The task is to find, among 8 crystals that contain cadmium, a crystal with an effective hole mass of 0.6 mₑ give or take 0.1 mₑ. We work through the candidates one by one, using mBJ in VASP. The structures used here come from an earlier relaxation with PBE.

For each candidate, the minimum direct gap is already known from earlier calculations. The values are collected in the following table.

```
candidate         minimum direct gap (eV)
RbCd2AsS (I-4m2)                      0.8
ZnCd3Te4 (P-43m)                      1.8
ZnCd3Se4 (P-43m)                      2.0
RbCd2BO3F2 (R32)                      6.1
Zn3Cd4Te7 (Imm2)                      1.8
Mg3Zn4CdS8 (Pm)                       3.7
MgZn4CdO6 (Cm)                        2.5
ZnCd2Te3 (Cm)                         1.7
```

For crystals that contain cadmium, earlier results point to a simple trend: the minimum direct gap and the effective hole mass tend to rise together, so a larger minimum direct gap mostly means a larger effective hole mass. That trend guides our choice. Starting with MgZn4CdO6, we find an effective hole mass of 1.2 mₑ. The value lies above the target, so we turn to ZnCd2Te3, whose minimum direct gap of 1.7 eV is smaller. It comes out at 0.3 mₑ. Drawing a straight line through the last two results, we expect the target near a minimum direct gap of 2.0 eV. The closest remaining candidate is ZnCd3Se4, at 2.0 eV, which gives 0.4 mₑ. So the search ends without a match. Going by the results so far and the rule that guided the search, the crystal we want should have a minimum direct gap between 2.0 eV and 2.5 eV, but none of the untried candidates falls in that range. The closest result was that of ZnCd3Se4, at 0.4 mₑ.